Which of 9 crystals of space group R3m has a minimum direct gap of 2.168 eV, within 0.300 eV? We calculate the minimum direct gap for one candidate at a time with GLLB-SC in GPAW 26.7.0. Before these calculations, all structures had been relaxed with PBEsol. For all candidates, the mean atomic mass is known in advance:

| candidate | mean atomic mass (u) |
|---|---|
| Hf2SiN4 | 63.0 |
| LiInPI | 69.9 |
| HfSi2N4 | 41.5 |
| HgZnTe2 | 130.3 |
| SiGe3 | 61.5 |
| MgZnTe2 | 86.2 |
| CaHfO2F2 | 48.1 |
| Si3Ge | 39.2 |
| KCNO | 20.3 |

Earlier results for crystals of space group R3m show that those with a higher mean atomic mass mostly have a smaller minimum direct gap. This guides the choice.

Candidate 1 is CaHfO2F2, with a result of 7.743 eV.

This is too high. So a crystal with a higher mean atomic mass is next: MgZnTe2, with 86.2 u. It gives 2.294 eV.

This is the crystal the search looked for.